Among 12 crystals of space group Cm, we looked for one with an electronic permittivity of 2.813, within 0.400. The electronic permittivity was calculated with PBE+D3(BJ) in VASP, candidate by candidate.

We started from earlier results. The table gives the band gap for each candidate.

| candidate | band gap (eV) |
|---|---|
| Be2Br3Cl | 5.51 |
| WMoO4 | 0.80 |
| W2SeS3 | 0.88 |
| Be2I3Br | 4.08 |
| Mg2Br3Cl | 4.59 |
| AlB2PN2 | 0.61 |
| WMo3S8 | 0.81 |
| Mg4I5Br3 | 3.64 |
| Be2BrCl3 | 6.07 |
| BeSnS2 | 1.30 |
| ZnSnS2 | 1.08 |
| Be2IBr3 | 4.85 |

Among crystals of space group Cm, a larger band gap had mostly gone with a lower electronic permittivity in earlier results. We used this to choose.

1. Be2I3Br was calculated first. The electronic permittivity was 3.694.
2. This was too high. We picked Be2IBr3, with a larger band gap of 4.85 eV. The result was 3.283.
3. A linear estimate placed the target at a band gap of about 5.73 eV. Among the remaining crystals, Be2Br3Cl was closest at 5.51 eV. It came out at 2.986.

That was within the tolerance, so this crystal was the one sought. No more crystals were tried.